For GaInP2 (Cm), the density is to reach 4.59 g/cm³, within 0.01 g/cm³. The pressure needed for this is found with PET-OMAD-S calculations in UPET 0.3.1. Runs are available only at 0, 0.5, 1, 1.5 and 2 GPa.

At 1.5 GPa, the first run gives 4.62 g/cm³. The result so far is too high. Since pressure raises the density, the next setting is 0.5 GPa. It gives 4.55 g/cm³.

By a linear estimate from the last two runs, the target lies at about 1.07 GPa. The next run is at 1 GPa, the closest setting. It gives 4.59 g/cm³. With 4.59 g/cm³ at 1 GPa, the target of 4.59 g/cm³ is reached.